# Finding the strain along [0001] under uniaxial stress that gives NbN (NiAs type) a chosen Fermi velocity

Calculations with PBE in Quantum ESPRESSO are used to find at which strain along [0001] under uniaxial stress the Fermi velocity of NbN (NiAs type) equals 4.11 ×10⁵ m/s, within 0.03 ×10⁵ m/s. Calculations are available only at -1, 0, +1 and +2 %.

A first run at 0 % yields 4.50 ×10⁵ m/s. The result lies above the target. Since one run cannot show the direction, a second one is made at +2 %. It yields 4.13 ×10⁵ m/s. The target is reached within the tolerance, and the search finishes here.